# Which of the films that contain chromium has the wanted surface energy?

The task is to find which of 8 films that contain chromium has a surface energy of 1.4 J/m², within 0.1 J/m². The surface energy is calculated one candidate at a time with PBEsol in GPAW 26.7.0.

The table below lists the mean nearest-neighbour distance for each candidate, as known from earlier calculations.

```
candidate,crystal structure,film,mean nearest-neighbour distance (Å)
CrCdTeS(11-20),P3m1,7.6 Å,2.493
HfTiCrN3(010),Imm2,4.3 Å,2.083
CrFeTe2(10-10),P-3m1,13.9 Å,2.576
CrSi2(0001),P6_222,4.2 Å,2.427
NaCrSe2(11-20),R-3m,7.4 Å,2.547
ZnCrTe2(11-20),R-3m,7.9 Å,2.675
Cr2AlB2(100),Cmmm,8.7 Å,2.001
CrCdTe2(010),R3m,6.7 Å,2.661
```

For films that contain chromium, earlier results suggest a trend: the mean nearest-neighbour distance and the surface energy tend to move in opposite directions, so those with a larger mean nearest-neighbour distance mostly have a lower surface energy. This guides which one to pick. The first candidate is ZnCrTe2(11-20), and its surface energy comes out at 0.6 J/m². The value is too low. Going to a smaller mean nearest-neighbour distance leads to CrCdTeS(11-20) at 2.493 Å, which gives 0.4 J/m². This time the rule of thumb failed: CrCdTeS(11-20) ended up further from the target. Clearly there is more to it than the mean nearest-neighbour distance, but the search continues. Since the value falls short, the next candidate is HfTiCrN3(010), whose mean nearest-neighbour distance of 2.083 Å is smaller. The result is 1.4 J/m². This crystal is the answer, since its result is within the tolerance of the target.